**Locating the share of Ba replaced by Sr at which Ba3PbO (Pm-3m) attains a target volume per atom**

At what share of Ba replaced by Sr does Ba3PbO (Pm-3m) attain a volume per atom of 32.40 Å³, to within 0.30 Å³? Calculations with PBEsol in VASP are used to answer this. Within this study, a crystal can be evaluated at 0, 33.3, 66.7 and 100 % only.

The first run, at 66.7 %, gives 28.87 Å³. As the result falls short of the target and its dependence on the setting is not yet known, a second point is taken at 100 %, which gives 26.90 Å³. A linear estimate from the two latest runs gives approximately 7 %. The nearest available setting is 0 %, where the result is 32.40 Å³. With this result inside the tolerance, the search is complete after three runs.